# Finding the biaxial strain in the (001) plane that gives Nb (bcc) a wanted volume per atom

The task: find the biaxial strain in the (001) plane at which Nb (bcc) has a volume per atom of 18.260 Å³, to within 0.030 Å³. Each run is an MEAM calculation in LAMMPS. Only the settings -1, 0, +1 and +2 % are available for runs.

At 0 %, the first result is 18.009 Å³. Because stretching a crystal usually gives it more volume, a value that is too low points to +1 %. That run gives 18.166 Å³. Draw a straight line through the last two results: it hits the target near +1.6 %. The nearest setting we can use is +2 %, and it gives 18.319 Å³. The target 18.260 Å³ falls between the results of the neighbouring settings +1 % and +2 %. Both are outside the tolerance, so no setting succeeds. The nearest is +2 % with 18.319 Å³, and a line through both results crosses the target at roughly +1.6 %.

All runs described so far are collected in the following table in the order of calculation.

| strain (%) | volume per atom (Å³) |
|---|---|
| 0 | 18.009 |
| 1 | 18.166 |
| 2 | 18.319 |